**A search over the pressure for a wanted band gap of LiBr (wurtzite)**

We look for the pressure that brings the band gap of LiBr (wurtzite) to 5.352 eV within 0.020 eV, calculating with optB88-vdW in SIESTA. We can perform runs at 0, 1.5, 3 and 4.5 GPa, but at no other settings.

We begin at 0 GPa, which yields 5.022 eV.
At the outer end of the range, the first run fell short of the target. This leaves one direction open, and the protocol continues with 1.5 GPa. The value obtained there is 5.207 eV.
A straight line through the last two runs reaches the target at about 2.7 GPa. The nearest available setting is 3 GPa, which gives 5.352 eV.
With this the target of 5.352 eV is met within the tolerance, and the search is complete.

The table below lists all runs described above, in the order in which they were carried out.

```
pressure (GPa)	band gap (eV)
0	5.022
1.5	5.207
3	5.352
```